Calculations with MACE-MPA-0 in MACE are used to search 17 crystals of space group C2/m for one whose maximum zone-centre phonon frequency without LO shift comes to 598.3 cm⁻¹, allowing a deviation of 20.0 cm⁻¹, with one candidate calculated at a time. Earlier calculations have already provided the volume per atom for every candidate, and these values are collected below.

```
candidate    volume per atom (Å³)
YInCu2O4                   15.187
Sr3Pt2O7                   14.040
Fe3Ni2Pt                   12.340
ZrSiSn2O8                  11.493
ZrHf2SnO8                  11.117
TiMo2SnS8                  20.628
Nb4V2C3                    13.150
Sc5AlN6                    11.044
NbVGa6                     15.292
MgZn2Cd2Se5                21.432
V3IrO8                     10.569
K2LaLuS4                   27.227
LaMg2NbO6                  13.897
CoNiB2                      7.892
CaHfRu4Ge4                 17.648
Pd4SiGe                    15.161
Ca2ScRuO6                  12.326
```

For crystals of space group C2/m, earlier results indicate that a larger volume per atom mostly comes with a lower maximum zone-centre phonon frequency without LO shift. This relation is used to direct the search.

For the first candidate, TiMo2SnS8, the result is 331.7 cm⁻¹. Because the value is below the target, Pd4SiGe is tried next, since its volume per atom of 15.161 Å³ is smaller. It returns 295.9 cm⁻¹. This result for Pd4SiGe departs from the expected trend and moves away from the target, a sign that other factors besides the volume per atom play a part. The search is therefore continued. With the value too low, the next choice is CoNiB2, which has a smaller volume per atom of 7.892 Å³ and gives 701.3 cm⁻¹. Drawing a straight line through the two most recent results places the target near a volume per atom of 9.739 Å³, so V3IrO8, the closest of those left at 10.569 Å³, is calculated next and yields 651.2 cm⁻¹. A linear estimate based on the last two results suggests a volume per atom of about 13.396 Å³. Of the remaining crystals, Nb4V2C3 (13.150 Å³) lies nearest to this, and its result is 608.6 cm⁻¹. This is accordingly the crystal that the search set out to find.